SevenNet-l3i5 calculations in SevenNet 0.13.0 are used to find the strain along [110] under uniaxial stress at which ScHf4N5 (I4/m) has a volume per atom of 11.507 Å³, to within 0.010 Å³. Only the settings -3, -2, -1 and 0 % are open for runs.

Initial setting -3 % gives 11.482 Å³. The last result is too low, and stretching a crystal usually gives it more volume. The next run therefore uses -2 % and gives 11.534 Å³. The search ends without a match. -3 % and -2 % are neighbours among the available settings, and their results bracket 11.507 Å³ without either falling within the tolerance. Closest is -3 %, with 11.482 Å³. Linear interpolation puts the target at about -2.5 %.